At which share of Hf replaced by Ti does the mean nearest-neighbour distance of Hf8C5 (R-3m) reach 2.163 Å, within 0.008 Å? Calculations with PBEsol in Quantum ESPRESSO 7.5 answer the question. Calculations are available only at 0, 12.5, 50, 75 and 100 %.

Starting at 100 %, the result is 2.097 Å. At the first setting, which lies at the edge of the range, the value was too low. The search continues on the only side left, with 75 %, and the result is 2.123 Å. A linear estimate from the two latest runs gives about 37 %. Running at 50 %, the closest available setting, yields 2.158 Å. The target is reached within the tolerance, and the search finishes here.